**Adjusting the mean nearest-neighbour distance of InP (zinc blende) by varying the strain along [111] under uniaxial stress**

Our question concerns InP (zinc blende): for which strain along [111] under uniaxial stress is its mean nearest-neighbour distance equal to 2.565 Å, within a tolerance of 0.001 Å? We answer it by calculation, using tblite with GFN1-xTB. In the present case, a calculation can be run at -2.4, -1.2, 0, +1.2 and +2.4 % only.

To begin with, we try +1.2 %, and the result is 2.589 Å. Our result is too high, and we use what is known to decide the next step. As stretching a crystal usually moves its atoms apart, the appropriate setting is -1.2 %. With it we obtain 2.576 Å. The last two runs define a straight line, which crosses the target at approximately -3.2 %. At the nearest available setting, -2.4 %, we obtain 2.565 Å. This is within the tolerance of the target, so the search ends here after three runs.